## Finding the right band gap among films with (110) faces that contain oxygen

Goal: find which of 12 films with (110) faces that contain oxygen has a band gap of 3.8 eV, within 0.2 eV. We calculate the band gap one candidate at a time with PBEsol in Quantum ESPRESSO 7.5.

Below is the mean nearest-neighbour distance per candidate, as found in earlier calculations.

```json
[
  {"candidate": "AlGaO3(110)", "crystal structure": "C2/m", "film": "11.6 Å", "mean nearest-neighbour distance (Å)": 1.779},
  {"candidate": "ScTaO4(110)", "crystal structure": "I4_1md", "film": "4.8 Å", "mean nearest-neighbour distance (Å)": 1.897},
  {"candidate": "ZrO2(110)", "crystal structure": "I4_1/amd", "film": "7.1 Å", "mean nearest-neighbour distance (Å)": 1.993},
  {"candidate": "SrO(110)", "crystal structure": "rock salt", "film": "3.6 Å", "mean nearest-neighbour distance (Å)": 2.281},
  {"candidate": "NbO(110)", "crystal structure": "Pm-3m", "film": "3.9 Å", "mean nearest-neighbour distance (Å)": 1.989},
  {"candidate": "Zn2GeO4(110)", "crystal structure": "I-42d", "film": "10.1 Å", "mean nearest-neighbour distance (Å)": 1.795},
  {"candidate": "LaO(110)", "crystal structure": "rock salt", "film": "3.6 Å", "mean nearest-neighbour distance (Å)": 2.239},
  {"candidate": "RbAuO(110)", "crystal structure": "I4/mmm", "film": "7.0 Å", "mean nearest-neighbour distance (Å)": 2.263},
  {"candidate": "Zr2CO(110)", "crystal structure": "P4/mmm", "film": "6.9 Å", "mean nearest-neighbour distance (Å)": 2.240},
  {"candidate": "In2Si2O7(110)", "crystal structure": "C2/m", "film": "10.4 Å", "mean nearest-neighbour distance (Å)": 1.724},
  {"candidate": "Mg2P2O7(110)", "crystal structure": "C2/m", "film": "10.0 Å", "mean nearest-neighbour distance (Å)": 1.626},
  {"candidate": "SiO2(110)", "crystal structure": "I-42d", "film": "8.8 Å", "mean nearest-neighbour distance (Å)": 1.592}
]
```

For films with (110) faces that contain oxygen, past results show mean nearest-neighbour distance and band gap mostly moving in opposite directions: a larger mean nearest-neighbour distance, a smaller band gap. That steers the search. Starting with In2Si2O7(110): 2.3 eV. Too low, so we chose SiO2(110), with a smaller mean nearest-neighbour distance of 1.592 Å. It gives 3.7 eV. This one fits 3.8 eV within the tolerance, so the search ends here after two runs.